At what strain along [100] under uniaxial stress does the transverse strain of NbW3SeS7 (Pm) reach -0.24 %, within 0.03 %? To be settled by GFN1-xTB calculations in tblite. Possible settings for the runs: -2, -1, +1 and +2 % only.

Starting at +2 % gives -0.30 %. -1 % next, because the value is too low and a crystal that is stretched in one direction usually shrinks across it. Result: 0.16 %.

Target bracketed by -1 % and +2 %. Run at +1 % in between gives -0.15 %. The target of -0.24 % lies between the results of the neighbouring settings +1 % and +2 %. Both fall outside tolerance, so the search stops here. +2 % is the nearer, at -0.30 %. A straight line between them meets the target at roughly +1.6 %.

Summary of the runs above, earliest first.

<table>
<tr><th>strain (%)</th><th>transverse strain (%)</th></tr>
<tr><td>2</td><td>-0.30</td></tr>
<tr><td>-1</td><td>0.16</td></tr>
<tr><td>1</td><td>-0.15</td></tr>
</table>